The task is to pick from 12 films that contain zinc the one whose ionisation energy comes within 0.04 eV of 5.17 eV. Calculations with PBE in SIESTA are run for one candidate at a time.

From earlier calculations we have the band gap for each candidate. These values are shown below.

```
candidate,crystal structure,film,band gap (eV)
MgZn4S5(11-20),R3m,7.8 Å,2.9
MgZnCd2Te4(010),Cm,9.2 Å,1.9
MgZnTe2(11-20),P3m1,11.2 Å,2.3
ZnSe(10-10),–,"14 Å, Se at the surface",1.7
ZnBeO2(110),I-42d,7.6 Å,2.7
MgZn2O3(010),Imm2,4.9 Å,2.0
ZnSnSbAs(110),–,"9 Å, As at the surface",0.2
ZnSnO3(100),C2/m,12.6 Å,0.4
Zn3Cd2Te2S3(11-20),R3m,4.2 Å,2.7
MgZnO2(10-10),R-3m,3.5 Å,1.6
ZnHg4Se5(11-20),R3m,8.7 Å,1.0
Zn4CdTe5(100),I-4m2,6.6 Å,1.8
```

The search is guided by a trend seen in earlier results for films that contain zinc. In these, the ones with a larger band gap mostly have a higher ionisation energy as well. The first candidate is MgZnTe2(11-20), and its ionisation energy comes out as 5.45 eV. We are above the target and therefore move to a smaller band gap. For Zn4CdTe5(100), at 1.8 eV, we find 5.13 eV. This is the crystal we were looking for, and it took two runs to find it.